A search among films that contain germanium for a prescribed work function

The question addressed here is which of 14 films that contain germanium has a work function of 4.678 eV, within 0.060 eV. The work function is calculated with PBE in GPAW, one candidate at a time. The following table lists the mean nearest-neighbour distance of the candidates, taken from earlier calculations.

| candidate | crystal structure | film | mean nearest-neighbour distance (Å) |
|---|---|---|---|
| Ni2SiGe(010) | P2_1/m | 3.4 Å | 2.26 |
| Zr2SiGe(010) | P2_1/m | 7.7 Å | 2.60 |
| BaScSiGe(010) | – | 8 Å, Ge at the surface | 2.75 |
| Ta2NbGe6(001) | C222 | 13.6 Å | 2.62 |
| HfVGe(001) | I4/mmm | 14.4 Å | 2.65 |
| NiPdSiGe(100) | Pmn2_1 | 3.4 Å | 2.27 |
| MnGaGe(100) | P4/nmm | 5.9 Å | 2.52 |
| TaGe2(0001) | P6_222 | 11.4 Å | 2.62 |
| PtGe(010) | Pnma | 7.5 Å | 2.49 |
| Zn3Ge(100) | I4/mmm | 6.0 Å | 2.75 |
| Si2Ge3C3(11-20) | P3m1 | 8.2 Å | 1.93 |
| YGe(010) | Cmcm | 5.4 Å | 2.89 |
| GeSnBr(0001) | – | 7 Å, H-capped, Br at the surface | 2.50 |
| TiVGe2(100) | Immm | 5.3 Å | 2.59 |

For films that contain germanium, earlier results indicate that the work function is mostly smaller where the mean nearest-neighbour distance is larger. The choice of the next candidate follows this.

1. The first crystal calculated is MnGaGe(100), with the result 4.528 eV.
2. Since the value is too low, a candidate with a smaller mean nearest-neighbour distance follows, namely PtGe(010) with 2.49 Å. The calculation gives 4.702 eV.

This identifies the crystal sought, after two runs.